The aim was to find which of 13 crystals that contain tellurium had a minimum direct gap of 1.9 eV, within 0.1 eV. The minimum direct gap was calculated for one candidate at a time with LDA in GPAW. The structures used here had first been relaxed with PBEsol. Each candidate's mean atomic mass was known beforehand, as listed here.

| candidate | mean atomic mass (u) |
|---|---|
| Pb3Te2S (I4/mmm) | 151 |
| Zn5Te4Se (I-4) | 92 |
| MgZnHg2Te4 (Pmm2) | 125 |
| MgCdTe2 (P3m1) | 98 |
| AlAuTeS (I2_12_12_1) | 96 |
| Li2Ga2TeSe3 (C2) | 65 |
| MgZnCdTe3 (P6_3mc) | 97 |
| Cd3Te2S (I-4m2) | 104 |
| Pb3Te2Se (I4/mmm) | 159 |
| BaCuTeF (P4/nmm) | 87 |
| MgZn2Cd3Te6 (P3m1) | 105 |
| Sr2GeTe3 (P-3m1) | 105 |
| Mg3CdTe4 (P-4m2) | 87 |

For crystals that contain tellurium, earlier results indicated that the minimum direct gap is mostly smaller where the mean atomic mass is higher. This was used to pick candidates.

1. MgZn2Cd3Te6 was taken as the first candidate. Its minimum direct gap was 0.7 eV.
2. The value fell short of the target, so the search moved to a lower mean atomic mass, taking Li2Ga2TeSe3 (65 u). It gave 1.9 eV.

This crystal satisfied the target within the tolerance, and no further candidates were checked.